# How we picked a crystal by its electron affinity from films with (110) faces

Among 13 films with (110) faces, we looked for a crystal whose electron affinity came to 1.22 eV, to within 0.10 eV, running PBE+D3 in CP2K 2026.2 for one candidate at a time. We did not relax the structures in these runs. That had been done beforehand with PBE.

Here is the band gap for each candidate, as known from earlier calculations.

```
candidate       crystal structure    film  band gap (eV)
AgPS3(110)                   C2/m   5.7 Å          1.567
LiCuO(110)                 I4/mmm  12.0 Å          1.520
InCuSe2(110)                I-42d   6.2 Å          0.862
Cs2GaAgF6(110)              Fm-3m  12.7 Å          2.705
NaLaO2(110)              I4_1/amd   8.5 Å          1.615
GeSnO4(110)                I4_1md   9.4 Å          1.363
Si2GeC(110)                Pmc2_1  12.0 Å          0.864
BaSe(110)               rock salt   9.4 Å          1.941
Cs2LiCl3(110)                Cmcm  12.6 Å          4.320
AlN(110)              zinc blende   9.3 Å          2.683
Sb4Te3Se3(110)               C2/m   7.0 Å          0.852
AlAs(110)             zinc blende  10.1 Å          0.817
MgTe(110)             zinc blende  16.1 Å          2.157
```

We relied on a trend from earlier results for films with (110) faces: a larger band gap mostly came with a smaller electron affinity.

We picked NaLaO2(110) to start with, and it came out at 1.65 eV.

It was too high, so we went for a crystal with a larger band gap. That was BaSe(110), at 1.941 eV, and it came out at 2.03 eV.

BaSe(110) broke the rule of thumb and moved away from the target, so more than band gap was at play. The search went on. To bring the value down, the next pick had a larger band gap. It was Cs2GaAgF6(110), whose band gap was 2.705 eV, and the result was 3.70 eV.

For Cs2GaAgF6(110) the value went the wrong way, which showed that band gap did not tell the whole story. The search continued. Since the result was above the target, we moved to a larger band gap and took Cs2LiCl3(110) (4.320 eV), which gave 1.19 eV.

So this was the crystal we had been looking for.